Calculations with PBE, run in GPAW 26.7.0, are used to find the share of Ta replaced by W that brings the mean nearest-neighbour distance of TaS2 (single layer) to 2.472 Å, allowing 0.006 Å either way. Any answer has to come from a short list, since runs are available at 0, 25, 50, 75 and 100 % and nowhere in between.

The first run, at 25 %, gives 2.453 Å. The value falls short of the target. With only one point, the direction is not yet clear, so we try 50 % next, which yields 2.436 Å. The last step went the wrong way, so the next run is at 0 %, on the other side. It gives 2.485 Å. The target of 2.472 Å falls in the gap between two neighbouring settings, 0 % and 25 %, and neither result is within the tolerance. The search therefore stops with 0 % as the closest, at 2.485 Å. Drawing a straight line between the two results suggests the target would be met at about 10 %.